This part of the report searches for the pressure that gives Zr5CN4 (R-3m) a lattice parameter a of 3.258 Å, within 0.001 Å, based on calculations with PET-MAD-S 1.6 in UPET. Only the settings 0, 2, 4 and 6 GPa were available for the runs.

The first run, at 4 GPa, gives 3.249 Å. Physics gives a clear hint here: pressure usually shortens the lattice parameters. With the value too low, the next setting to try was 0 GPa, and it produced 3.268 Å. Drawing a straight line through the last two results, the target would be reached at about 2.1 GPa. The closest setting available is 2 GPa, and it gives 3.258 Å. This is close enough to the target of 3.258 Å, so the search ended after three runs.